This search looks for the strain along [111] under uniaxial stress at which the mean nearest-neighbour distance of CoSi2 (fluorite) hits 2.2884 Å to within 0.0020 Å, using r2SCAN as implemented in the unnamed code. Only -3, -2, -1 and 0 % are available as settings for a run.

A first calculation at 0 % yields 2.3014 Å. The value so far is too high. Since stretching a crystal usually moves its atoms apart, the next setting to try is -2 %, which gives 2.2782 Å. The linear estimate from the two latest results is about -1.1 %. At -1 %, the nearest available setting, the result is 2.2896 Å. The result lies within the tolerance, and we stop the search at this point.